Screening crystals of space group I4/mmm for a given mean nearest-neighbour distance

Using the unnamed code with PBEsol, we calculate the mean nearest-neighbour distance of one candidate at a time until one of the 16 crystals of space group I4/mmm comes within 0.0300 Å of 2.7927 Å.

The mean atomic mass of all candidates is known beforehand and is given in the table.

| candidate | mean atomic mass (u) |
|---|---|
| NbNi2Si2 | 53.29 |
| Ti2Mo | 63.89 |
| SrMnBi2 | 140.13 |
| TiAl4Cu | 36.56 |
| YPd2Ge2 | 89.40 |
| Au2Sn | 170.88 |
| Nb8Sn | 95.77 |
| Fe3Co2 | 57.08 |
| HfNi2Si2 | 70.41 |
| Al4CuW | 59.22 |
| Ca3V2O7 | 27.84 |
| ZrNi2Si2 | 52.96 |
| AlCuPd2 | 75.84 |
| Sr3V2O7 | 39.73 |
| Sc2InN3 | 41.13 |
| Sc2AlN3 | 26.49 |

The search is guided by a trend seen in earlier results for crystals of space group I4/mmm, where a higher mean atomic mass mostly goes with a larger mean nearest-neighbour distance.

We start with Sc2InN3. Its mean nearest-neighbour distance is 2.2132 Å.

To bring the result up, we pick a crystal with a higher mean atomic mass, namely SrMnBi2 at 140.13 u. The calculation gives 3.0460 Å.

From the last two results, a straight line suggests a mean atomic mass of roughly 110.02 u. Among the candidates still open, Nb8Sn is closest with 95.77 u. It gives 2.8130 Å.

That is within the tolerance, so this crystal is the one we wanted.